The biaxial strain in the (001) plane at which the minimum direct gap of MoTeSe (Pm) reaches 0.839 eV, within 0.010 eV, was determined from r2SCAN calculations performed with GPAW. The crystal structures had been relaxed beforehand with rev-vdW-DF2. The available settings are restricted to -0.8, 0, +0.8 and +1.6 %.

At −0.8 %, a value of 0.923 eV was obtained. The first run sat at the edge of the available settings and exceeded the target. The search therefore moved inward to +0.8 %, where the result was 0.867 eV. A straight line through the last two runs reaches the target at about +1.60 %. The nearest available setting, +1.6 %, gave 0.799 eV. Although the target of 0.839 eV is bracketed by the results for the neighbouring settings +0.8 % and +1.6 %, both deviate from it by more than the tolerance. The best agreement is found for +0.8 %, with 0.867 eV. By linear interpolation, the target would be reached at roughly +1.13 %.